The task is to find, among 13 crystals that contain bismuth, one with a mean nearest-neighbour distance of 2.760 Å, to within 0.030 Å. Each candidate needs its own PBE calculation in VASP 6.6.1. The mean atomic mass is known for all candidates and appears in the following table.

| candidate | mean atomic mass (u) |
|---|---|
| GeSn3Bi4O14 (R-3m) | 68 |
| AlInBi2 (P-4m2) | 140 |
| In3Au8Bi (P-6m2) | 177 |
| Na2BiSbSeS3 (Pmm2) | 69 |
| LiScBi2O7 (C2) | 53 |
| Ge2Bi2Te5 (Cm) | 133 |
| SrSnBi2O6 (R32) | 72 |
| MgSnBi2 (R3m) | 140 |
| AlBiAsP (Pmm2) | 85 |
| Nb3Bi (Pm-3n) | 122 |
| Ni3Sn2Bi2 (Cm) | 119 |
| Zr5Bi3As (P6_3/mcm) | 129 |
| PbBiSbO6 (P312) | 70 |

The choice follows a trend from earlier results for crystals that contain bismuth. Where the mean atomic mass is higher, the mean nearest-neighbour distance is mostly larger as well. For Ni3Sn2Bi2, the first candidate, you obtain 2.647 Å. Since the value falls short of the target, Ge2Bi2Te5 comes next, with a higher mean atomic mass of 133 u. It gives 2.881 Å. A straight line through the last two results puts the target at a mean atomic mass of about 126 u. Of the candidates left, Zr5Bi3As comes nearest with 129 u, and it gives 2.908 Å. The rule of thumb fails for Zr5Bi3As, whose result lies further from the target. Other factors besides the mean atomic mass matter, and the search continues. Since the value exceeds the target, Nb3Bi comes next, with a lower mean atomic mass of 122 u. It gives 2.764 Å. That matches the target of 2.760 Å, and the search ends after four runs.